Calculations with PBEsol in CP2K are used to search 10 crystals of space group R3 for a band gap of 4.3 eV, within 0.2 eV. One candidate is calculated at a time.

Values of the formation energy from earlier calculations are available for all candidates and are tabulated below.

| candidate | formation energy (eV/atom) |
|---|---|
| Sc3GaO6 | -3.17 |
| LuTaPb2O6 | -2.35 |
| ScCr2CuSe6 | -0.69 |
| LiTa2HO6 | -2.37 |
| WGe3Pb3O12 | -1.58 |
| Al4CuPt3 | -0.85 |
| AlGaIn2S6 | -0.71 |
| MgHfAl2O6 | -3.12 |
| Ni3RuSi4 | -0.58 |
| MnCdAu2Cl6 | -0.66 |

Within crystals of space group R3, earlier results show a smaller band gap for most of those with a higher formation energy. This serves as a guide in choosing among the candidates.

The first candidate is MnCdAu2Cl6, whose band gap comes out as 1.2 eV. To raise the result, the next crystal has a lower formation energy: LuTaPb2O6, at -2.35 eV/atom. Its calculation gives 1.6 eV. With the result too low, a candidate with a lower formation energy is selected, namely Sc3GaO6 at -3.17 eV/atom. It yields 4.3 eV. This crystal matches the target of 4.3 eV within the tolerance. The search ends after three runs.